## The ionisation energy of films with (001) faces and the choice of a candidate

Among 11 films with (001) faces, a crystal is sought whose ionisation energy is 5.45 eV, within 0.09 eV. Each candidate is calculated in turn with PBE, using Quantum ESPRESSO. Earlier calculations give the mean nearest-neighbour distance of each candidate, listed below.

```
candidate       crystal structure                   film  mean nearest-neighbour distance (Å)
ZrO2(001)                  P2_1/c                 10.6 Å                               2.0122
HfO2(001)                  rutile                  4.8 Å                               2.0059
Hg(001)                       bcc                  7.6 Å                               3.5120
LaAsO3(001)                P2_1/m                  6.1 Å                               1.9434
Co2SbAsS2(001)               P2_1                 11.5 Å                               2.2833
LuN(001)                rock salt                  9.5 Å                               2.2811
ScAlO3(001)                  C2/m                  5.8 Å                               1.8158
SiO2(001)                       –  9 Å, O at the surface                               1.5960
ZrSnO4(001)              I4_1/amd                  3.4 Å                               1.8305
OsS2(001)                    Pa-3                  8.5 Å                               2.2642
CaSnO3(001)                  Pnma                 11.2 Å                               2.1230
```

Earlier results for films with (001) faces show that those with a larger mean nearest-neighbour distance mostly have a lower ionisation energy. This guides the choice of candidates.

Starting with ScAlO3(001), the result is 6.50 eV. This is too high, so a crystal with a larger mean nearest-neighbour distance is taken next: Co2SbAsS2(001), whose mean nearest-neighbour distance is 2.2833 Å. It gives 4.80 eV. From a straight line through the last two points, a mean nearest-neighbour distance of about 2.1046 Å is expected to meet the target. CaSnO3(001) comes closest at 2.1230 Å and gives 6.07 eV. A linear estimate places the target at a mean nearest-neighbour distance of about 2.2013 Å. Among the remaining candidates, OsS2(001) is nearest with 2.2642 Å, and its result is 4.85 eV. The search ends here without a match. On the results so far and the rule guiding the search, the sought crystal should have a mean nearest-neighbour distance between 2.1230 Å and 2.2642 Å, but none of the untried candidates falls in that range. The nearest result was that of OsS2(001), at 4.85 eV.